Calculations with HSE06@PBE in GPAW 26.7.0 were run on one candidate at a time to find which of 12 films with (100) faces that contain sulfur had an ionisation energy of 6.41 eV, within 0.07 eV. The geometries had been relaxed with a different method, r2SCAN, prior to these calculations. For each candidate, band gap was available from earlier calculations and is shown here.

| candidate | crystal structure | film | band gap (eV) |
|---|---|---|---|
| BaZrS3(100) | Pnma | 3.5 Å | 1.95 |
| MgCd2S3(100) | Pmn2_1 | 6.1 Å | 3.15 |
| Zn4TeSe2S(100) | I-42m | 5.7 Å | 3.07 |
| Pb4Te3S(100) | C2/m | 21.8 Å | 1.16 |
| Pb7SeS6(100) | C2/m | 8.6 Å | 1.17 |
| Cd6TeS5(100) | C2 | 12.6 Å | 2.05 |
| Cs2S3(100) | Cmc2_1 | 7.6 Å | 2.75 |
| ZnCd2SeS2(100) | I-4m2 | 4.1 Å | 2.87 |
| BaTeS2(100) | P-42_1m | 14.4 Å | 2.04 |
| Cd3Se2S(100) | Imm2 | 8.6 Å | 2.26 |
| Li2SO4(100) | P2_1/c | 8.1 Å | 7.57 |
| Pb2SeS(100) | P4/nmm | 4.2 Å | 2.24 |

Among films with (100) faces that contain sulfur, a larger band gap had mostly gone with a higher ionisation energy in earlier results, and the choice was guided by this. BaZrS3(100) was calculated first and gave 5.41 eV. The result was below the target, so the next candidate had a larger band gap. This was MgCd2S3(100) (3.15 eV), which gave 6.71 eV. A straight line through the last two results put the target at a band gap of about 2.87 eV. Of the remaining candidates, ZnCd2SeS2(100) came nearest, with 2.87 eV, and it gave 6.29 eV. Since the last result fell short of the target, Zn4TeSe2S(100) was tried next, as its band gap of 3.07 eV was larger. It gave 6.41 eV. With a result within the tolerance around the target of 6.41 eV, this crystal was taken as the match after four runs.